For 16 films with (11-20) faces, the question is which one has an electron affinity of 3.714 eV, give or take 0.100 eV. The electron affinity of each candidate is calculated in turn with HSE06 in VASP 6.6.1. These calculations start from structures that had already been relaxed with PBE.

From earlier calculations, the candidates have the following values of the band gap.

```
candidate         crystal structure                     film  band gap (eV)
GaInSbAs(11-20)                P3m1                    4.4 Å            2.2
Mg3Bi2(11-20)                 P-3m1                    9.4 Å            0.5
InBPN(11-20)                    R3m                    5.1 Å            0.6
K4ZnP2(11-20)                  R-3m                    8.5 Å            0.8
Cd3TeSeS(11-20)                P3m1                    4.4 Å            2.8
AlBSbAs(11-20)                  R3m                    3.9 Å            2.0
Cs2RbTlI4(11-20)                  –  11 Å, Tl at the surface            4.3
SiGe(11-20)                   P-3m1          7.9 Å, H-capped            2.1
Al2CS(11-20)                    R3m                    8.6 Å            1.3
GeTe(11-20)                     R3m                   10.5 Å            1.0
SiGe5(11-20)                   P3m1          8.1 Å, H-capped            1.7
HfAl2PbO6(11-20)              P-3m1                    7.0 Å            2.9
RhAgO2(11-20)                  R-3m                    6.2 Å            1.3
Al4SbAsP2(11-20)                R3m                   10.1 Å            1.0
Cs2PdC2(11-20)                P-3m1                    8.6 Å            1.5
YAlN2(11-20)                    R3m                    6.8 Å            2.3
```

Earlier results for films with (11-20) faces show that those with a larger band gap mostly have a smaller electron affinity. This guides the choice of candidates. For InBPN(11-20), the first candidate, the result is 4.734 eV. Since the value is above the target, a candidate with a larger band gap is chosen: SiGe5(11-20), at 1.7 eV. Its result is 3.239 eV. The result falls short of the target. Moving to a smaller band gap, the next candidate is Al2CS(11-20) (1.3 eV), which gives 3.738 eV. Here the search is complete. This is the crystal that matches 3.714 eV.